For W3MoTe4Se4 (Cm), the band gap depends on the strain along [100] under uniaxial stress. Runs with r2SCAN+D3(BJ) in VASP find the strain along [100] under uniaxial stress that gives 0.95 eV, within 0.01 eV. Only the settings -1, 0, +1 and +2 % can be computed.

The search starts at 0 %. The result is 1.00 eV. This is too high. The direction is not yet known, so a second run is made at +2 %. It gives 1.09 eV. Drawing a straight line through the last two results points to about -1.1 %. The next run is at -1 %, the nearest possible. It gives 0.95 eV. The result is close enough to the target. No further run is needed.